## The minimum direct gap of crystals of space group P2/m and the search for a match

There are 12 crystals of space group P2/m to choose from. We want one with a minimum direct gap of 1.7 eV, give or take 0.1 eV. Each candidate is calculated in turn with HSE06 in the unnamed plane-wave code. Before these calculations, the structures had been relaxed with PBE+D3(BJ).

The table below gives the mean atomic mass of each candidate, which is known in advance.

```
candidate  mean atomic mass (u)
PtSnS4                       74
Bi4Te3S3                    131
ZrSnS4                       56
ZrPtS4                       69
Al2PBrCl2                    39
Sc2PBrCl2                    45
ZrPtSe2S2                    85
Lu2PBrCl2                    89
HfPtSe2S2                    99
AlCuCl4                      39
PtSnSe2S2                    89
TiPtS4                       62
```

Among crystals of space group P2/m, a higher mean atomic mass mostly goes with a smaller minimum direct gap, according to earlier results. The search uses this to pick the next candidate. The search begins with PtSnSe2S2. The calculation gives 1.2 eV. That is too low. So the next crystal should have a lower mean atomic mass. We pick ZrPtS4, with 69 u. It gives 1.7 eV. That matches the target of 1.7 eV. The search ends here, after two runs.